Among 13 crystals that contain scandium, we seek an effective electron mass of 0.311 mₑ, allowing a deviation of 0.030 mₑ. Calculations with r2SCAN+rVV10 in VASP proceed one candidate at a time.

The following table gives, for every candidate, the minimum direct gap known from earlier calculations.

| candidate | minimum direct gap (eV) |
|---|---|
| YSc4GaN6 (Cm) | 0.809 |
| ScSbTeSe2 (R3m) | 0.895 |
| BaSc2B2O7 (R32) | 4.464 |
| ScAlO3 (cubic perovskite) | 2.688 |
| ScAlN2 (R-3m) | 2.999 |
| Sc2TeSe2 (R3m) | 1.377 |
| ScGaTeSe2 (R3m) | 1.525 |
| Sc5GaN6 (P-62m) | 1.166 |
| ScBN2 (Pmma) | 1.703 |
| ScAlInN3 (P3m1) | 2.665 |
| Sc5BN6 (R32) | 2.442 |
| LaScAl2O6 (P-3m1) | 4.235 |
| YScGaN3 (I4mm) | 1.032 |

For crystals that contain scandium, previous results indicate that minimum direct gap and effective electron mass mostly rise together, so that a larger minimum direct gap points to a larger effective electron mass. This serves as a guide in the search. We take LaScAl2O6 first and obtain an effective electron mass of 2.223 mₑ. This result is too high, so we turn to a crystal with a smaller minimum direct gap: YSc4GaN6, whose minimum direct gap is 0.809 eV. It gives 0.292 mₑ. The crystal therefore satisfies the condition, and the search stops here.